# Required biaxial strain in the (001) plane for a target density in Hf4Si2GeSnO16 (P-4m2)

For Hf4Si2GeSnO16 (P-4m2), which biaxial strain in the (001) plane gives a density of 7.31 g/cm³ within 0.01 g/cm³? Calculations with PET-OMat-S+D3(BJ) in UPET answer this. The calculations cover -0.75, 0, +0.75 and +1.5 %. No other settings are available.

We begin at 0 % and get 7.24 g/cm³. It is known that stretching a crystal usually lowers its density. The value is too low, so -0.75 % is the next setting. It gives 7.31 g/cm³. This falls within the tolerance, and the search is done.